# Determination of the strain along [100] under uniaxial stress that yields a prescribed transverse strain in Si2N2O (Cmc2_1)

For Si2N2O (Cmc2_1), the strain along [100] under uniaxial stress giving a transverse strain of -0.186 % within 0.040 % is searched for, using PET-OMat-S as implemented in UPET. The settings considered here are restricted to -2, -1, +1 and +2 %.

A first calculation at -2 % gives 0.389 %. It is known that a crystal that is stretched in one direction usually shrinks across it. With the current value too high, the calculation was therefore repeated at -1 %, which yielded 0.224 %.

Although the value moved toward the target, it did not reach it, and the search is continued at +2 %, which gives -0.427 %. A straight line through the last two runs reaches the target at about +0.9 %. The nearest available setting, +1 %, gives -0.211 %. The target is thus reached within the tolerance, and the search was completed after four runs.